Finding the biaxial strain in the (001) plane that gives HfSi (Pnma) a wanted density

At which biaxial strain in the (001) plane does the density of HfSi (Pnma) reach 10.434 g/cm³, within 0.020 g/cm³? This is answered with PET-MAD-S 1.6 calculations in UPET. The available settings are -3, -2, -1 and 0 %. Runs at other values are not possible.

A first calculation at 0 % gives 10.128 g/cm³. So far the result is too low. From physics we know that stretching a crystal usually lowers its density. Following that, the next run is at -2 %, which gives 10.442 g/cm³. That is close enough to the target 10.434 g/cm³, and the search ends after two runs.